# Screening films with (110) faces by electron affinity

Among 13 films with (110) faces, we look for one with an electron affinity of 3.146 eV, to within 0.100 eV. Candidates are calculated one after another with r2SCAN in GPAW. The geometries come from an earlier relaxation with PBE. Previous calculations provide the band gap of all candidates. They are collected in the following table.

```
candidate,crystal structure,film,band gap (eV)
TiSnSe4(110),Imma,5.3 Å,0.702
GaP(110),zinc blende,11.7 Å,1.460
CsI(110),CsCl type,16.5 Å,4.060
SiC(110),zinc blende,"15.5 Å, H-capped",2.078
CsH(110),CsCl type,21.8 Å,2.623
AlCuTe2(110),I-42d,10.8 Å,1.166
ZrGeTe4(110),Cmc2_1,7.7 Å,0.516
CdTe(110),zinc blende,11.7 Å,1.667
InAs(110),zinc blende,8.7 Å,1.071
GaAs(110),zinc blende,10.2 Å,1.134
GaCuTe2(110),I-42d,4.3 Å,1.399
GeSn(110),zinc blende,"11.0 Å, H-capped",0.593
SiGe(110),zinc blende,"6.0 Å, H-capped",1.788
```

The choice is guided by earlier results for films with (110) faces: in these, a larger band gap mostly comes with a smaller electron affinity.

1. The search begins with CsH(110), which gives 0.378 eV.
2. Too low, so a smaller band gap is chosen: TiSnSe4(110), at 0.702 eV. Result: 5.179 eV.
3. Fitting a straight line to the last two results gives a band gap of roughly 1.515 eV. Of those left, GaP(110) (1.460 eV) is nearest, and its value is 4.151 eV.
4. A line through the last two points meets the target at a band gap of about 2.201 eV. SiC(110), with 2.078 eV, lies closest and yields 3.180 eV.

This crystal meets the target 3.146 eV within the tolerance, so it is the one sought. The search ends after four runs.